Among 9 crystals of space group R-3c, one is sought whose density equals 5.033 g/cm³ to within 0.080 g/cm³. Candidates are calculated one by one with TPSS in VASP. For all candidates, the mean atomic mass is known in advance. The values are as follows.

```
candidate  mean atomic mass (u)
SrNbO3                       46
SrZrO3                       45
SrTiO3                       37
MgCO3                        17
SrHfO3                       63
CsSrF3                       56
CaNbO3                       36
SrSnO3                       51
YAlO3                        33
```

The choice is guided by earlier results for crystals of space group R-3c. In these, a higher mean atomic mass mostly accompanies a higher density. The search starts with MgCO3, which gives 2.958 g/cm³. The result falls short of the target. The next candidate should have a higher mean atomic mass, and SrTiO3, at 37 u, is chosen. It yields 5.033 g/cm³. This crystal is the one sought, and the search ends.